Using VASP with LAK, I searched for the share of Mo replaced by W at which the density of Mo (bcc) comes to 11.2 g/cm³, within 0.4 g/cm³. For this check, the available settings are 0, 25, 50, 75 and 100 %, so the answer has to come from one of those.

The first calculation, at 75 %, gives 16.3 g/cm³.

Above target. To see which way to go, the next run is at 100 %, with 18.5 g/cm³.

A linear estimate gives about 17 %. The closest available setting is 25 %, with 12.0 g/cm³.

Good direction, too small a step. At 0 % the result is 9.8 g/cm³.

Between 0 % and 25 % there is no other setting, and the target of 11.2 g/cm³ sits between their results. Neither is within the tolerance. The nearer one is 25 %, giving 12.0 g/cm³. Drawing a straight line between the two gives about 16 % for the target.